**Matching a wanted shear modulus within crystals that contain strontium**

The question is which of 14 crystals that contain strontium has a shear modulus of 18 GPa. A tolerance of 3 GPa is allowed. Each candidate is calculated one at a time with PET-OMAD-S in UPET.

The mean nearest-neighbour distances below are taken from earlier calculations, one per candidate.

\begin{tabular}{lr}
\hline
candidate & mean nearest-neighbour distance (Å) \\
\hline
Sr2CaTe3 (P-3m1) & 3.23 \\
Sr3PbTe4 (Pm-3m) & 3.28 \\
Sr2ScTaO6 (P4/mmm) & 2.13 \\
SrB6 (Pm-3m) & 1.89 \\
BaSrWMoO8 (I-4) & 1.93 \\
Sr2Nb2O7 (C2/m) & 1.96 \\
Sr4IBr7 (Cm) & 3.04 \\
Sr2FeH6 (Fm-3m) & 1.83 \\
SrCaAsI (Pmm2) & 2.91 \\
SrCd2Si2 (I4/mmm) & 2.70 \\
SrOs4Sb12 (Im-3) & 2.68 \\
BaSrCd10 (P6/mmm) & 3.02 \\
SrMgTe4 (P2\_1/c) & 2.89 \\
SrHfSb2Te2 (P4mm) & 3.04 \\
\hline
\end{tabular}

Among crystals that contain strontium, a larger mean nearest-neighbour distance mostly goes with a lower shear modulus. Earlier results show this. We use it to pick the next candidate. The first candidate is SrB6. Its shear modulus comes out as 116 GPa. The value is too high. We choose Sr3PbTe4, whose mean nearest-neighbour distance is larger, at 3.28 Å. It returns 20 GPa. This matches the target of 18 GPa. The crystal sought is found after two runs.